We searched for the biaxial strain in the (110) plane that brings the band gap of Na3BrCl2 (I4/mmm) to 4.636 eV within 0.010 eV, calculating each setting with PBE in FLEUR. The crystal structures had been relaxed beforehand with PBEsol. Calculations are available only at 0, +1, +2 and +3 %, so the answer is limited to these settings.

A first calculation at 0 % yields 4.728 eV. With the first run at an extreme setting giving too high a value, there was only one way to go, and +2 % was run next, giving 4.604 eV. Between 0 % and +2 % the value passes the target, so +1 % is chosen next. The result is 4.665 eV. No setting meets the tolerance. The target of 4.636 eV lies between the results at the neighbouring settings +1 % and +2 %, but neither is close enough. The nearest is +1 %, with 4.665 eV, and a straight line between the two results reaches the target at about +1.5 %.